Calculations with r2SCAN in the unnamed plane-wave code are run on one candidate at a time to find which of 9 crystals of space group Imm2 has a maximum zone-centre phonon frequency without LO shift of 786.55 cm⁻¹, within 20.00 cm⁻¹.

Earlier calculations give the volume per atom of each candidate, and these values are listed in the following table.

| candidate | volume per atom (Å³) |
|---|---|
| TaNbSb2 | 21.20 |
| Ga3As2P | 21.87 |
| Mg2Zn2CdSe5 | 25.29 |
| LuYAl2O6 | 10.02 |
| Al3AsP2 | 21.29 |
| Al2Ga2InN5 | 11.73 |
| Al2Ga3P5 | 20.38 |
| In3Sb2P | 31.75 |
| Al5As4P | 22.39 |

For crystals of space group Imm2, earlier results show that the volume per atom and the maximum zone-centre phonon frequency without LO shift mostly move in opposite directions, with a larger volume per atom usually meaning a lower maximum zone-centre phonon frequency without LO shift. This pattern guided which candidates were tried.

1. Calculating Al5As4P first yields a maximum zone-centre phonon frequency without LO shift of 426.77 cm⁻¹.
2. The result is too low. A crystal with a smaller volume per atom is chosen next, namely Al2Ga2InN5, with 11.73 Å³, and the calculation gives 768.30 cm⁻¹.

This crystal is therefore the one the search was looking for, found after two runs.